**Al4GaP5 (Imm2): setting the volume per atom by adjusting the strain along [010] under uniaxial stress**

To find the strain along [010] under uniaxial stress at which Al4GaP5 (Imm2) has a volume per atom of 21.517 Å³ (within 0.010 Å³), I did a series of GFN1-xTB runs with tblite 0.8.0. Bear in mind that the only settings available for runs are -1, -0.5, 0, +0.5 and +1 %.

I started at +0.5 %, which gave 21.683 Å³.

So far the value had come out too high. As stretching a crystal usually gives it more volume, the sensible next step was 0 %, and that run gave 21.627 Å³.

A straight line through the last two runs reaches the target at about -0.98 %. The nearest available setting is -1 %, which gave 21.520 Å³.

That falls within the tolerance, so no further runs were needed.